The goal is to find the biaxial strain in the (11-20) plane that brings the volume per atom of Lu2ScIn9 (P-3m1) to 23.61 Å³, with a tolerance of 0.03 Å³. Each run is a PBE calculation in VASP. The available runs cover -2.4, -1.6, -0.8 and 0 %, and no other settings.

Starting at 0 %, we obtain 24.19 Å³. So far the value is too high. Since stretching a crystal usually gives it more volume, the next run uses −1.6 %, which gives 23.77 Å³. A linear estimate based on the last two runs points to about −2.21 %. We take the nearest available setting, −2.4 %, which gives 23.63 Å³. That meets the target of 23.61 Å³ within the tolerance, and the search ends.

Here are all of these runs together, in the order we carried them out.

```
strain (%)  volume per atom (Å³)
0                          24.19
−1.6                       23.77
−2.4                       23.63
```